Which pressure gives ZnTe (P6_422) a lattice parameter a of 4.164 Å, allowing 0.009 Å? The answer comes from calculations with r2SCAN, run in VASP. Runs can only be done at 0, 2, 4, 6 and 8 GPa. Nothing in between is available.

We start at 0 GPa and obtain 4.296 Å. The value so far is too high. Since pressure usually shortens the lattice parameters, the next run moves to 2 GPa, which gives 4.245 Å. The linear estimate from the last two runs puts the target near 5.2 GPa. We run at 6 GPa, the closest setting, and obtain 4.160 Å. This meets the tolerance, which ends the search after three runs.